The goal is a Young's modulus of 95 GPa, within 4 GPa. We test 11 crystals that contain copper one by one, using PET-MAD-S 1.6 in UPET.

For each candidate, the volume per atom is known from earlier calculations. The values are as follows.

| candidate | structure | volume per atom (Å³) |
|---|---|---|
| AlCuSn2P4 | I-4 | 22.1 |
| ZrZnCu2Se4 | I-42m | 23.0 |
| CuAuSn2 | R-3 | 20.9 |
| MgCu2SnTe4 | I-4 | 30.0 |
| CdCuGe | Ima2 | 16.8 |
| Ba4Cu4SbAsP2 | Imm2 | 25.3 |
| GaCu2BS4 | I-4 | 16.3 |
| TaAl6Cu | P4/mmm | 15.1 |
| KCuAgI3 | Pmm2 | 33.6 |
| LaAl8Cu4 | I4/mmm | 15.5 |
| In2CuAsS2 | I-4m2 | 23.5 |

In earlier results for crystals that contain copper, a lower Young's modulus mostly comes with a larger volume per atom. Candidates are chosen with this in mind.

First, LaAl8Cu4: the Young's modulus is 139 GPa.

This is too high, so a crystal with a larger volume per atom is next: AlCuSn2P4, with 22.1 Å³. It gives 92 GPa.

This crystal is the one sought, and the search stops.